## Search over pressure for a target lattice parameter a of TiTaGaO6 (P4_2nm)

This section determines the pressure for which TiTaGaO6 (P4_2nm) has a lattice parameter a of 4.6461 Å, with a tolerance of 0.0030 Å. The calculations were done with Quantum ESPRESSO at the PBE level. Runs are limited to 0, 2.5, 5 and 7.5 GPa.

At 0 GPa, the calculated value is 4.6702 Å. So far the value is too high. It is known that pressure usually shortens the lattice parameters. The next setting is therefore 2.5 GPa, which gives 4.6478 Å. The deviation from the target is within the tolerance, which ends the search.